## Dependence of the volume per atom of InAlN2 (P3m1) on biaxial strain in the (0001) plane

This section determines, by LDA calculations in CP2K 2026.2, the biaxial strain in the (0001) plane that brings the volume per atom of InAlN2 (P3m1) to 13.020 Å³ within 0.040 Å³. The set of permitted settings is restricted to -2, -1, 0, +1 and +2 %.

Starting at 0 %, the result is 12.664 Å³.
Present result: too low. Relevant relation: stretching a crystal usually gives it more volume. Next setting: +1 %. Result at +1 %: 12.846 Å³.
A straight line through the two most recent runs puts the target at roughly +2.0 %. The next run uses +2 %, the closest possible setting, and yields 13.025 Å³.
The deviation from 13.020 Å³ is within the tolerance. The search is complete after three runs.